Here is how I looked for the biaxial strain in the (100) plane that brings the volume per atom of Cu2ZnSnSe4 (I-42m) to 22.582 Å³, within 0.020 Å³. All runs used PBEsol in VASP. The setup allows runs at -1.5, -0.75, 0, +0.75 and +1.5 %, but not at any other setting.

Starting at 0 %, the calculation gave 22.712 Å³.

With the current value too high, and given that stretching a crystal usually gives it more volume, the sensible next step was −1.5 %. It produced 22.462 Å³.

From a linear estimate through the last two runs, the target should be at about −0.78 %. At −0.75 %, the nearest available setting, the result was 22.591 Å³.

That was close enough, so the search ended after three runs.

The table that follows lists the same runs again, in the order in which they were made.

```
strain (%)  volume per atom (Å³)
0                         22.712
−1.5                      22.462
−0.75                     22.591
```